Question: which biaxial strain in the (001) plane gives Si3Ge5Sn2 (I-4m2) an in-plane stress of 1.0 GPa, within 0.2 GPa? It is answered by runs with GFN1-xTB in tblite 0.8.0. Results can be obtained for -2.4, -1.2, +1.2 and +2.4 %, and for no other settings.

At -1.2 %, the first run gives -1.2 GPa. So far the result is too low, and more stretching needs more tensile stress. This points to +2.4 % as the next setting. It gives 2.1 GPa. By a linear estimate from the last two runs, the target lies near +1.2 %. The closest setting available, +1.2 %, gives 1.1 GPa. The search therefore ends here, after three runs, with a result close enough to 1.0 GPa.